Locating the biaxial strain in the (001) plane at which NaAu2 (cubic Laves) reaches a target density

NaAu2 (cubic Laves): the biaxial strain in the (001) plane is sought at which the density equals 11.452 g/cm³ within 0.007 g/cm³. Runs use PET-MAD-S 1.6 in UPET. Runs are available only at -1.5, -1, -0.5 and 0 %.

The search begins at 0 %, with a result of 11.368 g/cm³. Stretching a crystal usually lowers its density. With the value too low, the next run uses −0.5 % and gives 11.412 g/cm³. A straight line through the last two runs reaches the target at about −0.95 %. The nearest available setting, −1 %, gives 11.456 g/cm³. This is within tolerance. The search ends.

The table gives every run in chronological order.

```
strain (%)  density (g/cm³)
0                    11.368
−0.5                 11.412
−1                   11.456
```